The film height of ZrHfS4 (single layer) depends on the biaxial strain in its plane. We seek the setting that gives 2.80 Å, within 0.01 Å, using calculations with PBE in GPAW. Only the settings -3, -1.5, 0, +1.5 and +3 % may be used for runs. Intermediate values are not accessible.

Starting at -1.5 %, we obtain 2.96 Å. Because the value is too high and its dependence on the setting is not yet known, a second run follows at +1.5 %. It gives 2.85 Å. From a linear estimate based on the last two runs, the target should be reached at about +2.9 %. The run at +3 %, the nearest possible setting, gives 2.80 Å. This agrees with the target within the tolerance, and the search concludes.

We now collect the runs described above in a single table, keeping the order in which they were made.

| strain (%) | height (Å) |
|---|---|
| -1.5 | 2.96 |
| 1.5 | 2.85 |
| 3 | 2.80 |